Among 10 sheets that contain selenium, the aim is one with an electron affinity of 4.79 eV, give or take 0.06 eV. The electron affinity is calculated with LDA in GPAW with local orbitals for one candidate after another. Before these calculations, the crystal structures had been relaxed with PBE+D3(BJ). The table below lists the band gap of each candidate, taken from earlier calculations.

```
candidate	form	band gap (eV)
ZrSeS	single layer	0.441
AgBiP2Se6	single layer	1.283
HfSe2	3 layers	0.222
As2Se3	single layer	1.524
ZrHfSe3S	single layer	0.341
Pt3Se4S2	2 layers	0.328
InSe	2 layers	0.921
GaSe	single layer	1.880
ZrHfSe4	single layer	0.234
BiSbTeSe2	single layer	0.839
```

Previous results offer a hint for sheets that contain selenium: where the band gap is larger, the electron affinity is mostly smaller. A calculation for ZrHfSe3S opens the search and yields 5.44 eV. Too high, then. Next is InSe, whose band gap of 0.921 eV is larger, and it yields 4.76 eV. This is the crystal the search was looking for, found after two runs.